### AlNi (CsCl type): choosing the pressure to reach a given density

The question here is at which pressure the density of AlNi (CsCl type) reaches 6.236 g/cm³, within 0.010 g/cm³. I answered it with PBEsol calculations in VASP. Only a fixed set of settings could be run, namely 0, 2.5, 5 and 7.5 GPa.

My first calculation was made at 0 GPa and gave 6.064 g/cm³.

It is known that pressure raises the density. Because the current value was too low, this pointed to 5 GPa as the next setting, and the run there gave 6.232 g/cm³.

This falls within the tolerance, and the search was complete.